### Screening of crystals of space group I-4m2 that contain oxygen for a target longitudinal speed of sound

The question addressed is which of 8 crystals of space group I-4m2 that contain oxygen has a longitudinal speed of sound of 6.253 km/s, within 0.050 km/s. The longitudinal speed of sound is calculated one candidate at a time with LDA in VASP. The mean nearest-neighbour distance of each candidate, as known from earlier calculations, is listed in the following table.

```
candidate,mean nearest-neighbour distance (Å)
LuTaSi2O8,1.7068
HfGeO4,1.9132
ScTaO4,1.9798
LuTaO4,1.9913
TaAlO4,1.9192
SnSiO4,1.8224
Hf2SiSnO8,1.8276
HfSiO4,1.8176
```

For crystals of space group I-4m2 that contain oxygen, it is known from earlier results that a larger mean nearest-neighbour distance mostly goes with a lower longitudinal speed of sound. Candidates are chosen with this in mind.

A first calculation was made for HfSiO4, giving 6.880 km/s.

That is too high, so the next candidate should have a larger mean nearest-neighbour distance: HfGeO4, with a mean nearest-neighbour distance of 1.9132 Å. It gives 6.241 km/s.

This is the crystal that was looked for, and no further candidates are examined. In total, two runs were required.